The aim is to find the biaxial strain in its plane that gives TlI (single layer) an electron affinity of 2.81 eV, to within 0.01 eV. We run calculations with LDA in SIESTA 5.4.2 to find it. The runs are limited to 0, +1.5, +3 and +6 %.

The first result, at 0 %, is 2.71 eV.
The search started at one end of the range, and the result was too low. That leaves only the settings on one side. I chose +3 % for the next run. The result was 2.87 eV.
A linear estimate from the last two runs gives about +1.9 %. The closest setting we have is +1.5 %. The run there gives 2.81 eV.
So the target of 2.81 eV is met within the tolerance. It took three runs.